### The mean nearest-neighbour distance as a criterion for choosing among crystals that contain gallium

There are 8 crystals that contain gallium to choose from. We look for one with a mean nearest-neighbour distance of 2.6059 Å, within 0.0100 Å, calculating one candidate at a time with optB88-vdW in Quantum ESPRESSO.

We know the mean atomic mass of all candidates beforehand. It is given in the table.

| candidate | mean atomic mass (u) |
|---|---|
| LiGaTe2 (R3m) | 83 |
| GaAlSb2 (P3m1) | 85 |
| Li2GaPd (F-43m) | 48 |
| GaInSb2 (P3m1) | 107 |
| AlGaC (half-Heusler) | 36 |
| NbGaCl6 (R-3) | 47 |
| NbGaBr6 (R-3) | 80 |
| ScGaSb2 (P3m1) | 90 |

Earlier results for crystals that contain gallium show that those with a higher mean atomic mass mostly have a larger mean nearest-neighbour distance. This trend guides the choice of the next candidate. Starting with NbGaCl6, we obtain 2.4525 Å. Since the value is too low, the next candidate should have a higher mean atomic mass. For NbGaBr6 (80 u), the result is 2.6099 Å. This value is close enough to the target of 2.6059 Å. The search among the crystals ends here.